The question in this part is which of 11 crystals that contain zirconium has a density of 4.74 g/cm³, within 0.20 g/cm³, where the density is calculated for one candidate at a time with PET-OMAD-S in UPET. The following table gives the mean atomic mass of each candidate, which was known before the search.

```
candidate,mean atomic mass (u)
ZrSi5C6 (R3),25.3
ZrTi3Si4 (Pmm2),43.4
Zr3HfO8 (P1),48.3
Zr3HfSe8 (P1),90.3
SrZrAl2O6 (R32),32.9
Zr2Hf2Ti3N7 (R3m),55.8
Zr2Ge2SeS (P4mm),73.1
Zr3Hf3N4 (C2/m),86.5
ZrTi2SiO8 (Cmmm),28.6
ZrHfTi2Nb2N6 (C2),52.9
Zr2TaC3 (I4/mmm),66.6
```

Since earlier results for crystals that contain zirconium show that a higher mean atomic mass generally comes with a higher density, this was used as a guide in the search.

The search begins with SrZrAl2O6, for which the calculation gives 5.36 g/cm³.

The result is too high, which points to a lower mean atomic mass. The next candidate is therefore ZrSi5C6, with a mean atomic mass of 25.3 u, and it gives 3.76 g/cm³.

According to a straight line through the last two results, a mean atomic mass of about 30.0 u should meet the target. The closest of the remaining crystals is ZrTi2SiO8, with 28.6 u, which gives 4.64 g/cm³.

As this falls within the allowed deviation from 4.74 g/cm³, this crystal is the one that was sought, and the search stopped here.